Finding the biaxial strain in the (100) plane that sets the maximum zone-centre phonon frequency without LO shift of LiAgBrCl (P4/mmm)

Goal: find the biaxial strain in the (100) plane that gives LiAgBrCl (P4/mmm) a maximum zone-centre phonon frequency without LO shift of 160.7 cm⁻¹, to within 0.9 cm⁻¹. Each run is a PBE+D3 calculation in CP2K. We can only run the calculations at -2.4, -1.2, 0, +1.2 and +2.4 %.

First run: 0 %, giving 164.0 cm⁻¹.

This is too high. One run does not show which way to go, so we try −1.2 %. It gives 166.5 cm⁻¹.

A straight line through the last two runs reaches the target near +1.6 %. The closest available setting is +1.2 %, which gives 162.9 cm⁻¹.

The linear estimate is about +2.7 %. We use +2.4 %, the nearest setting, and obtain 160.3 cm⁻¹.

The value is close enough. The search ends after four runs.